GaIn3Se4 (P3m1): minimum direct gap controlled by biaxial strain in the (0001) plane

Calculations with PBE+D3(BJ), carried out in GPAW 26.7.0, are used to find the biaxial strain in the (0001) plane that brings the minimum direct gap of GaIn3Se4 (P3m1) to 0.168 eV, within 0.030 eV. Calculations are available only at the following settings: -2, -1, 0 and +1 %.

The first run, at 0 %, gives 0.362 eV. Since one run cannot show the direction, a second is made at -2 % after this high value. It returns 0.738 eV. Drawing a straight line through the two latest results puts the target near +1.0 %. At +1 %, the nearest setting, the result is 0.186 eV. With that, the result lies within the tolerance, and the search stops after three runs.